The aim is to identify, among 12 films with (010) faces, a crystal whose ionisation energy is 6.789 eV to within 0.080 eV. Candidates are calculated one after another with LDA using VASP 6.6.1. Before the present calculations, each structure was relaxed with HSE06.

Each candidate's band gap has already been calculated. The values are given in the table below.

```
candidate        crystal structure    film  band gap (eV)
TaGaO4(010)                   P2/c  16.7 Å          3.187
SrW2O6(010)                   C2/m   4.4 Å          2.386
Mg2CdSeS2(010)              Cmc2_1   3.6 Å          2.845
SnPb4TeSe4(010)                R3m   8.7 Å          0.855
CdSiN2(010)                 Pna2_1  16.7 Å          1.526
CdGeN2(010)                 Pna2_1  13.7 Å          0.988
SiGeN2O(010)                    Cc  11.3 Å          2.488
Ga2O3(010)                    Pbcn  10.0 Å          1.033
Ag2SiSe3(010)               Cmc2_1  10.8 Å          0.981
SrS3(010)                     Aea2  16.1 Å          1.149
Pb2TeSe(010)                  C2/m   4.4 Å          1.260
CaO2(010)                     C2/c   3.5 Å          2.774
```

The choice of candidate is guided by earlier results for films with (010) faces: where the band gap is larger, the ionisation energy is mostly higher as well.

Calculated first, SrW2O6(010) has an ionisation energy of 6.639 eV. This result is too low. A crystal with a larger band gap is therefore next. This is SiGeN2O(010), with a band gap of 2.488 eV. It gives 6.840 eV. The search is complete: SiGeN2O(010) reaches 6.840 eV, within the tolerance.